To find which of 12 crystals that contain phosphorus reaches an effective hole mass of 0.21 mₑ within 0.02 mₑ, we ran PBE calculations in VASP, one candidate at a time. From earlier calculations we had the following values of band gap for the candidates.

| candidate | band gap (eV) |
|---|---|
| GaIn2P3 (Cm) | 0.66 |
| ZnSiAsP (I2_12_12_1) | 1.20 |
| Y2BeP2S (P-6m2) | 1.01 |
| Ga4As3P (P3m1) | 0.42 |
| Al2BAs2P (Imm2) | 0.56 |
| Ba3CdP2O (P4/mmm) | 0.62 |
| Ga3In4P7 (R3m) | 0.52 |
| Al2InP3 (P3m1) | 1.35 |
| Al2Ga4As3P3 (P-4m2) | 1.18 |
| Al3Ga2As4P (R3m) | 0.88 |
| Sr2P2CCl2 (C2/m) | 1.62 |
| InP (R-3m) | 0.44 |

The choice followed earlier results for crystals that contain phosphorus, in which a larger band gap was mostly accompanied by a larger effective hole mass.

The search began with Al2Ga4As3P3. Its effective hole mass was 0.18 mₑ.

Too low. The next candidate, ZnSiAsP, had a larger band gap of 1.20 eV and came out at 0.21 mₑ.

The result was within the tolerance, and the search ended with this crystal.